Target minimum optical phonon frequency for ScNbH2 (Pmmm): search over strain along [100] under uniaxial stress

The search looks for the strain along [100] under uniaxial stress that brings the minimum optical phonon frequency of ScNbH2 (Pmmm) to 119 cm⁻¹ within 1 cm⁻¹, using MACE-MPA-0 calculations in MACE 0.3.16. Runs are possible only at 0, +0.8, +1.6 and +2.4 %.

Run 1 at 0 %: 123 cm⁻¹. The first run was made at an end of the range, and its value exceeds the target. This leaves settings on one side only, and +1.6 %, run next, gives 118 cm⁻¹. The result lies within the tolerance of the target, and the search stops after two runs. An exact value of 119 cm⁻¹ would lie at about +1.280 %, by interpolation.